Adjusting biaxial strain in the (001) plane to reach a chosen volume per atom in SnSiO4 (I4_1md)

Task: set the biaxial strain in the (001) plane so that the volume per atom of SnSiO4 (I4_1md) is 9.682 Å³, within 0.030 Å³. Method: PBEsol. Program: VASP 6.6.1. The available settings are -2.4, -1.2, 0, +1.2 and +2.4 %. No other setting can be run.

Start at 0 %. The run gives 10.037 Å³.

The value so far is too high. Since stretching a crystal usually gives it more volume, the next setting is -1.2 %. It gives 9.866 Å³.

Drawing a straight line through the last two results points to about -2.5 %. The next run is at -2.4 %, the nearest possible. It gives 9.701 Å³.

At -2.4 %, the result is 9.701 Å³. The target is met after three runs.

The table lists all runs in the order in which they were made.

| strain (%) | volume per atom (Å³) |
|---|---|
| 0 | 10.037 |
| -1.2 | 9.866 |
| -2.4 | 9.701 |